Using Tersoff in LAMMPS, I searched for the biaxial strain in the (11-20) plane that brings the maximum zone-centre phonon frequency without LO shift of SiGe5 (P3m1) to 417.6 cm⁻¹, within 0.7 cm⁻¹. The available settings are 0, +0.75, +1.5 and +2.25 %. No runs are possible between or beyond these values.

The search began at 0 %, with a result of 425.0 cm⁻¹. Starting from the extreme setting gave a result above the target, so there was only one direction left to go. I moved to +0.75 %, and the result was 419.8 cm⁻¹. The last step went the right way but not far enough, so I went on to +2.25 %. It gave 413.0 cm⁻¹. Drawing a straight line through the last two results, I expected the target near +1.24 %. The closest setting I could use was +1.5 %, which gave 416.4 cm⁻¹. No setting met the tolerance. The target of 417.6 cm⁻¹ lies between the results for +0.75 % and +1.5 %, which are neighbouring settings, but neither result is close enough. The closer of the two is +1.5 %, at 416.4 cm⁻¹. A straight line between the two results reaches the target at about +1.24 %.